## Fe (bcc): finding the thickness of a film with (110) faces that gives a chosen mean nearest-neighbour distance

At what thickness of a film with (110) faces does the mean nearest-neighbour distance of Fe (bcc) reach 2.40 Å, within 0.01 Å? Calculations with MACE-MPA-0 in MACE answer this question. The available runs are limited to 4, 10, 16 and 22 Å.

The search starts at 22 Å, where the value is 2.48 Å. The opening run sat at one end of the range of settings. Its value is too high. This leaves only the settings on one side. The search continues with 16 Å, which yields 2.47 Å.

The value moved toward the target without reaching it. We therefore go on to 10 Å, which yields 2.46 Å. The last step went the right way but not far enough. The next run, further on at 4 Å, gives 2.41 Å. This meets the target of 2.40 Å within the tolerance. The search stops after four runs.